Searching crystals of space group C2/m for a target maximum zone-centre phonon frequency without LO shift

This search targets a maximum zone-centre phonon frequency without LO shift of 268.03 cm⁻¹ (within 20.00 cm⁻¹) among 12 crystals of space group C2/m. I calculate candidates one by one with PET-OMat-S in UPET.

Each candidate's mean atomic mass is known in advance, as listed in the following table.

| candidate | mean atomic mass (u) |
|---|---|
| Mn2Al6Cu3Re | 54.05 |
| Ta5Ag3 | 153.55 |
| YSc2AlN4 | 32.73 |
| Ga4Ni3 | 65.00 |
| HfTa3O8 | 70.78 |
| Fe3Ni2Pt | 80.00 |
| ZrTiO4 | 33.85 |
| CrGa8W | 79.36 |
| HfMo2N3 | 68.74 |
| HfTiN2 | 63.59 |
| Al5Cu4Ag | 49.70 |
| SiGe3 | 61.49 |

In earlier results for crystals of space group C2/m, candidates with a higher mean atomic mass mostly showed a lower maximum zone-centre phonon frequency without LO shift. I choose the next candidate accordingly. For the first candidate, SiGe3, the calculation gives 436.75 cm⁻¹. The value lies above the target, so I select Fe3Ni2Pt, with a higher mean atomic mass of 80.00 u. I find 259.92 cm⁻¹. I therefore take this crystal as the one I was looking for, since its result meets the target within the tolerance. In total I made two runs.